# A target band gap among crystals that contain oxygen

The search covers 10 crystals that contain oxygen. For each candidate, the unnamed code calculates the band gap with HSE06. The target is 4.1 eV, with a tolerance of 0.2 eV.

For all candidates, the mean atomic mass is known in advance. It is listed in the following table.

| candidate | structure | mean atomic mass (u) |
|---|---|---|
| Si2N2O | Cmc2_1 | 20 |
| Ga2O3 | P-3m1 | 37 |
| CdAl2O4 | spinel | 33 |
| CuO | C2/c | 40 |
| MgO | P6_3mc | 20 |
| HgCr2O4 | spinel | 53 |
| MgO | zinc blende | 20 |
| SrO | P6_3/mmc | 52 |
| GaAsO4 | P3_121 | 35 |
| SiO2 | P3_221 | 20 |

For crystals that contain oxygen, earlier results show a trend. Where the mean atomic mass is higher, the band gap is mostly smaller. The choice of candidates follows this trend.

The first calculation is for SiO2. The band gap is 7.8 eV.

The target is lower than this result. The next choice is CuO, whose mean atomic mass is higher, at 40 u. It gives 0.0 eV.

The result lies below the target. The search moves to a lower mean atomic mass. The next candidate is CdAl2O4, with 33 u. It yields 4.5 eV.

A straight line through the last two results puts the target at a mean atomic mass of about 34 u. Among the remaining candidates, GaAsO4 comes nearest, at 35 u. It gives 5.4 eV.

The result for GaAsO4 does not follow the rule of thumb. It lies further from the target. Other factors besides the mean atomic mass matter. Since the value is too high, the next crystal needs a higher mean atomic mass. Ga2O3 has a mean atomic mass of 37 u. Its calculated value is 4.2 eV.

Its result matches the target of 4.1 eV within the tolerance. This crystal is the one sought.